This exercise looks for a volume per atom of 12.18 Å³, within 0.40 Å³, among 9 crystals of space group P6_3/mmc. Candidates are run one after the other with PBE in VASP. The following table gives the known mean atomic mass for each candidate.

<table>
<tr><th>candidate</th><th>mean atomic mass (u)</th></tr>
<tr><td>V2Be</td><td>37</td></tr>
<tr><td>LiCuCl3</td><td>35</td></tr>
<tr><td>Hf3Ge</td><td>152</td></tr>
<tr><td>TiAs3</td><td>68</td></tr>
<tr><td>OsBr2</td><td>117</td></tr>
<tr><td>GeSe2</td><td>77</td></tr>
<tr><td>AlGa2</td><td>55</td></tr>
<tr><td>Zr2Ti</td><td>77</td></tr>
<tr><td>Si2Sn</td><td>58</td></tr>
</table>

For crystals of space group P6_3/mmc, earlier results link a higher mean atomic mass to a larger volume per atom in most cases. The choice of candidates follows this rule.

1. We start with Zr2Ti and obtain a volume per atom of 21.41 Å³.
2. This is too high, so the next candidate has a lower mean atomic mass: V2Be, with 37 u. It gives 12.28 Å³.

With this result the target of 12.18 Å³ is met, and the search among the crystals is complete.